At which biaxial strain in the (0001) plane does the volume per atom of WMoS4 (P-6m2) come to 17.94 Å³, within 0.06 Å³? To answer this, PBE+D3(BJ) calculations are run in VASP at several settings. No run can be made at settings other than -2, -1, 0, +1 and +2 %.

The starting point is +1 %, and the result there is 17.63 Å³. The next setting follows from the fact that stretching a crystal usually gives it more volume. Since the value so far is too low, the run is made at +2 %, and the result is 17.92 Å³. The search is complete after two runs, because this value is within the tolerance.